The goal is to find, among 9 crystals with the wurtzite structure that contain tellurium, one with a density of 5.873 g/cm³ to within 0.100 g/cm³. We compute the density candidate by candidate, using PBE in VASP.

Here is the mean atomic mass of each candidate, which is already known:

```
candidate  mean atomic mass (u)
PtTe                        161
MgTe                         76
PbTe                        167
SiTe                         78
BeTe                         68
BiTe                        168
HgTe                        164
NbTe                        110
SnTe                        123
```

Going by earlier results for crystals with the wurtzite structure that contain tellurium, those whose mean atomic mass is higher mostly have a density that is higher. That steers the next pick. Starting with BeTe, we get a density of 4.995 g/cm³. This undershoots. The search turns to MgTe, whose mean atomic mass is higher at 76 u. The result is 3.657 g/cm³. Here the rule of thumb fails, since MgTe ends up further from the target, so something besides the mean atomic mass plays a part. Since the result is too low, NbTe is taken next, with its higher mean atomic mass of 110 u. It gives 5.889 g/cm³. That matches 5.873 g/cm³, so the search ends here after three runs.